### A target elastic constant C12 among crystals that contain hafnium

Aim: among 10 crystals that contain hafnium, find one with an elastic constant C12 of 60.33 GPa, within 4.00 GPa. Candidates are calculated one by one with PET-OMat-S in UPET.

The table lists the mean nearest-neighbour distance for each candidate, taken from earlier calculations.

\begin{tabular}{lrr}
\hline
candidate & structure & mean nearest-neighbour distance (Å) \\
\hline
HfMnNi2O6 & R3 & 1.98 \\
HfZn2Al & P4/mmm & 2.85 \\
HfNiSi2 & P4/mmm & 2.71 \\
Zr3Hf2Ga & P-6m2 & 3.06 \\
HfZn3 & Fm-3m & 2.77 \\
SrHfBi6 & P4/mmm & 3.38 \\
ZrHfO4 & I-4m2 & 2.07 \\
Hf3Sn3N8 & R-3m & 2.14 \\
HfTaC2 & P-6m2 & 2.18 \\
Hf2CrN3 & I4/mmm & 2.14 \\
\hline
\end{tabular}

Earlier results for crystals that contain hafnium show that those with a larger mean nearest-neighbour distance mostly have a lower elastic constant C12. This guides the choice here, though the rule is drawn from crystals that contain hafnium only.

Starting with HfMnNi2O6, the result is 139.04 GPa. Too high. The next candidate should have a larger mean nearest-neighbour distance, so HfNiSi2 (2.71 Å) is tried. It gives 117.47 GPa. Since the value is too high, Zr3Hf2Ga is chosen for its larger mean nearest-neighbour distance of 3.06 Å. Its result is 66.21 GPa. Above the target, so the search moves to a larger mean nearest-neighbour distance. SrHfBi6, with 3.38 Å, gives 42.66 GPa. The search ended without a match. The results so far and the rule guiding the search put the mean nearest-neighbour distance of the wanted crystal between 3.06 Å and 3.38 Å. No untried candidate falls in that range. The closest result was that of Zr3Hf2Ga, at 66.21 GPa.